Adjusting the biaxial strain in the (0001) plane to set the band gap of BN (P6_3/mmc)

The question was at which biaxial strain in the (0001) plane the band gap of BN (P6_3/mmc) would reach 4.80 eV, within 0.01 eV. Calculations with r2SCAN+rVV10 in VASP 6.6.1 were used to answer it. No settings other than -3, -2, -1 and 0 % could be used for the runs.

The search began at 0 %, where the value came out at 4.74 eV. The opening run sat at the limit of the available settings and fell short of the target. With every remaining setting lying on one side, -1 % followed and gave 4.80 eV. Since the value was within the tolerance, the search concluded, having required two runs in all.